The question is which of 10 crystals of three elements reaches a Debye temperature of 607.0 K within 20.0 K. Calculations with SevenNet-0 in SevenNet address one candidate at a time.

For each candidate, the volume per atom is already available from earlier calculations. Values are listed below.

| candidate | structure | volume per atom (Å³) |
|---|---|---|
| ZnSnO3 | R3c | 11.750 |
| SnPb2Se3 | P-3m1 | 29.326 |
| ZrMo3N4 | P-3m1 | 10.645 |
| KSbO2 | R-3m | 16.969 |
| TiV3O8 | P2/m | 10.409 |
| BaRuO3 | cubic perovskite | 13.454 |
| Ge3Se4O2 | P1 | 24.747 |
| Nb4CN3 | Cmmm | 11.182 |
| LaGdY10 | Cm | 33.011 |
| Ca4HfO6 | R-3c | 14.013 |

Among crystals of three elements, a larger volume per atom mostly goes with a lower Debye temperature, according to earlier results. The search uses this.

1. First candidate: Ge3Se4O2. Its Debye temperature is 193.9 K.
2. Below target. TiV3O8, whose volume per atom is smaller at 10.409 Å³, gives 594.2 K.

With a target of 607.0 K, this crystal meets the criterion, and no further crystals are needed.